Among 16 films with (110) faces that contain sulfur, we want the one whose band gap lies within 0.09 eV of 1.49 eV. We calculate the band gap for one candidate at a time with PBE, using Quantum ESPRESSO.

Previous calculations provide the mean nearest-neighbour distance for every candidate:

| candidate | crystal structure | film | mean nearest-neighbour distance (Å) |
|---|---|---|---|
| Ba3ZnP2S(110) | P4/mmm | 16.5 Å | 2.7298 |
| YInPb2P2S2(110) | – | 12 Å, In at the surface | 2.8204 |
| BaS(110) | rock salt | 13.7 Å | 3.0900 |
| CuInS2(110) | I-42d | 9.9 Å | 2.3250 |
| SnPb2S3(110) | I4/mmm | 6.0 Å | 2.6521 |
| CaSO4(110) | F-43m | 9.1 Å | 1.5909 |
| PbS(110) | rock salt | 6.4 Å | 2.9194 |
| Li3PSe2S2(110) | Fmm2 | 14.4 Å | 2.2544 |
| YScPb2P2S2(110) | – | 12 Å, Sc at the surface | 2.7437 |
| Si5Te2S8(110) | – | 10 Å, Te at the surface | 2.1686 |
| Cd5Te3S2(110) | – | 12 Å, S at the surface | 2.6836 |
| AgPS3(110) | C2/m | 11.3 Å | 2.1422 |
| Pb6SeS5(110) | P2/m | 7.4 Å | 2.7390 |
| SnS(110) | Pnma | 9.5 Å | 2.5555 |
| SnS2(110) | I-42d | 6.5 Å | 2.3398 |
| SiS2(110) | I-42d | 6.0 Å | 2.0572 |

For films with (110) faces that contain sulfur, previous results indicate that the band gap mostly falls as the mean nearest-neighbour distance rises: a larger mean nearest-neighbour distance tends to mean a smaller band gap. The choice of candidate follows this trend.

1. We start with Li3PSe2S2(110). It gives 2.15 eV.
2. That is above the target, so the next candidate should have a larger mean nearest-neighbour distance: SnPb2S3(110), whose mean nearest-neighbour distance is 2.6521 Å. It gives 1.45 eV.

That meets the requirement, and this crystal is the one the search was after. The search took two runs.